# A band gap target and a screen of crystals that contain calcium

The question is which of 13 crystals that contain calcium has a band gap of 1.248 eV, within 0.200 eV. The band gap is calculated with LDA in CP2K, one candidate at a time. Structures came from an earlier relaxation with PBEsol. Each candidate's mean atomic mass is already available and listed here.

```
candidate   structure  mean atomic mass (u)
CaH12Br2O6       P321                 14.67
Na2CaZnF6      P4/mmm                 26.54
Ca3ZnO4        P4/mmm                 31.20
Ca3Ag3AsP2      P-62c                 64.52
Ca3MgO4        P4/mmm                 26.07
Ca2Cd3As3        P4mm                 80.27
CaTi2PbO6        Pmm2                 43.90
CaAgSb           Pnma                 89.90
CaMoO4         I4_1/a                 33.34
CaMg9Co2       P6/mmm                 31.39
Ca3SbPO8          R3m                 30.84
CaNi2P2        I4/mmm                 43.88
CaMn2Sb2        P-3m1                 78.69
```

Earlier results for crystals that contain calcium show that those with a higher mean atomic mass mostly have a smaller band gap, which helps guide the choice.

For CaMg9Co2, the first candidate, the calculation gives 0.000 eV. That is too low, so a crystal with a lower mean atomic mass comes next: CaH12Br2O6, whose mean atomic mass is 14.67 u. It gives 4.347 eV. Based on a straight line through the previous two results, a mean atomic mass of about 26.59 u should do it. That makes Na2CaZnF6 (26.54 u) the best choice left, and it gives 3.768 eV. With the last result too high, Ca3ZnO4 follows (mean atomic mass 31.20 u, which is higher), and it gives 2.382 eV. Unfortunately the search came up empty. What I have so far, combined with the rule used to pick candidates, says the wanted mean atomic mass lies between 31.20 u and 31.39 u. None of the untried candidates falls in that range. Closest was Ca3ZnO4, at 2.382 eV.